### Matching a desired ionisation energy within a set of films with (100) faces

Which of 9 films with (100) faces reaches an ionisation energy of 5.63 eV, within 0.10 eV? To answer this, I computed the ionisation energy of one candidate at a time with r2SCAN in the unnamed plane-wave code.

Table 1 lists the mean nearest-neighbour distance of each candidate, taken from earlier calculations.

| candidate | crystal structure | film | mean nearest-neighbour distance (Å) |
|---|---|---|---|
| HfSi4C5(100) | I-4 | 14.1 Å | 1.88 |
| TiO2(100) | P4_2/mnm | 9.2 Å | 1.84 |
| Al4GaP5(100) | Imm2 | 7.8 Å | 2.33 |
| Al2Ga3Sb4As(100) | Imm2 | 4.3 Å | 2.55 |
| CdAg2SiS4(100) | I-42m | 8.3 Å | 2.24 |
| TeO2(100) | P2_12_12_1 | 4.3 Å | 1.89 |
| Ag2SiSe3(100) | Cmc2_1 | 12.0 Å | 2.37 |
| SnSiO4(100) | I-4 | 7.9 Å | 1.67 |
| SiO2(100) | P4_32_12 | 5.0 Å | 1.62 |

The choice of candidates was guided by earlier results for films with (100) faces, in which a larger mean nearest-neighbour distance was mostly accompanied by a lower ionisation energy. The search opened with SnSiO4(100), which yielded 8.76 eV. That is too high. Moving to a larger mean nearest-neighbour distance, I calculated Ag2SiSe3(100), whose mean nearest-neighbour distance is 2.37 Å, and found 5.67 eV. The crystal thus meets the criterion, and the search was complete after two runs.